The aim is to find which of 17 crystals of space group P6_3/mmc has a maximum zone-centre phonon frequency without LO shift of 1327 cm⁻¹, within 40 cm⁻¹. The maximum zone-centre phonon frequency without LO shift is calculated for one candidate at a time with PBEsol in Quantum ESPRESSO 7.5. The following values of the bulk modulus come from earlier calculations on the candidates.

| candidate | bulk modulus (GPa) |
|---|---|
| CsNa2 | 4.68 |
| Pt | 290.82 |
| SrHCl | 38.84 |
| NaNbS2 | 82.97 |
| GaCuO2 | 170.43 |
| CsHgSb | 23.54 |
| CaSe | 40.22 |
| ScAuO2 | 150.93 |
| AlInO3 | 197.74 |
| RbAuTe | 31.64 |
| Ti3Al | 121.95 |
| InCuO2 | 137.61 |
| KNbS2 | 78.95 |
| C | 450.24 |
| KNbO2 | 153.45 |
| LiTaSe2 | 76.41 |
| NaNbSe2 | 67.94 |

Among crystals of space group P6_3/mmc, a higher bulk modulus has mostly gone with a higher maximum zone-centre phonon frequency without LO shift in earlier results. The choice of candidates follows this trend.

1. The first candidate is LiTaSe2, with a maximum zone-centre phonon frequency without LO shift of 401 cm⁻¹.
2. The value falls short of the target, so the search moves to a higher bulk modulus. C, at 450.24 GPa, gives 1312 cm⁻¹.

This crystal meets the target, which ends the search.